The goal is a lattice parameter c of 13.76 Å for Sc2AlInO6 (R3), within 0.01 Å. We change the pressure and calculate the lattice parameter c with PBEsol, using Quantum ESPRESSO. The available settings are 0, 2, 4 and 6 GPa. No other values can be used.

We start at 0 GPa. The result is 13.96 Å. With 4 GPa we get 13.83 Å. We chose this setting because the last value was too high and pressure usually shortens the lattice parameters. A straight line through the last two runs reaches the target at about 6.2 GPa. The nearest available setting is 6 GPa. It gives 13.76 Å. We are close enough to 13.76 Å now, so we stop. In total we made three runs.